For AlGa3InSb5 (Imm2), we look for the biaxial strain in the (001) plane giving a density of 5.407 g/cm³, accepting results within 0.010 g/cm³. The calculations use PBE+D4 in CP2K 2026.2. Calculations can be carried out only at -2.4, -1.2, 0, +1.2 and +2.4 %, so any answer is restricted to these settings.

We start at 0 %, which gives 5.264 g/cm³.

Because stretching a crystal usually lowers its density and the current value is too low, the workflow selects -2.4 % as the next setting. It returns 5.402 g/cm³. That is within the tolerance of the target value, and no further runs are needed.